Which of 14 crystals of two elements has an effective electron mass of 0.26 mₑ, within 0.03 mₑ? We calculate the effective electron mass with PBE in PySCF 2.15.1, one candidate at a time. Before these calculations, the crystal structures had been relaxed with a different method, PBEsol.

The following table collects the minimum direct gap of each candidate from earlier calculations.

| candidate | minimum direct gap (eV) |
|---|---|
| Li3P (Fm-3m) | 3.3 |
| CdS (zinc blende) | 1.1 |
| BN (zinc blende) | 8.8 |
| CaBr2 (Pnnm) | 4.6 |
| SnO2 (P3_121) | 1.9 |
| SnC (zinc blende) | 1.8 |
| GeTe (R3m) | 0.5 |
| Li3Sb (Fm-3m) | 2.4 |
| Si2Ge (P-3m1) | 1.3 |
| BN (wurtzite) | 8.3 |
| Li3As (Fm-3m) | 2.5 |
| TiO2 (P3_121) | 3.4 |
| CaCl2 (Pnnm) | 5.4 |
| GaN (zinc blende) | 1.7 |

Earlier results tell us something helpful about crystals of two elements: those with a larger minimum direct gap mostly have a larger effective electron mass. We let this guide the search.

1. To begin, we take Li3Sb, which gives 0.36 mₑ.
2. To bring the value down toward the target, we try GaN, with a smaller minimum direct gap of 1.7 eV. The result is 0.16 mₑ.
3. If the minimum direct gap and the result were linked by a straight line, the target would sit at about 2.0 eV. We choose SnO2, whose minimum direct gap of 1.9 eV is closest, and get 0.33 mₑ.
4. We are above the target, so we go to SnC, whose minimum direct gap of 1.8 eV is smaller. This gives 0.29 mₑ.

We are now close enough to the target of 0.26 mₑ, and this crystal is the one we wanted.